## Which of the crystals that contain yttrium has the required volume per atom

This search goes through 9 crystals that contain yttrium one at a time, calculating the volume per atom with SevenNet-0 in SevenNet, until one reaches 13.0 Å³ within 0.2 Å³.

Each candidate's mean atomic mass, already known, is given below.

```
candidate,mean atomic mass (u)
GdYIn2O6 (Cm),57.18
YAl2GaO6 (R32),30.86
Y3NbO7 (Cmcm),42.87
YAl2N3 (Immm),30.82
YInO3 (C2/m),50.34
Y3Al2InN6 (P3m1),43.30
YCu5 (P6/mmm),67.77
YCrO4 (I4_1/a),34.15
Y4ZnAs4O (P-43m),73.67
```

For crystals that contain yttrium, earlier results show that a higher mean atomic mass mostly goes with a larger volume per atom. The choice of candidate follows this.

1. We began with YAl2GaO6, which gives 10.6 Å³.
2. Too low. A higher mean atomic mass should help, so Y3NbO7 (42.87 u) comes next, giving 13.5 Å³.
3. Above the target, hence a lower mean atomic mass: YCrO4, with 34.15 u, gives 12.2 Å³.

No crystal was found. On the evidence gathered and the rule steering the search, the mean atomic mass ought to lie between 34.15 u and 42.87 u, and no untried candidate has a mean atomic mass in that range. The best result was Y3NbO7's, at 13.5 Å³.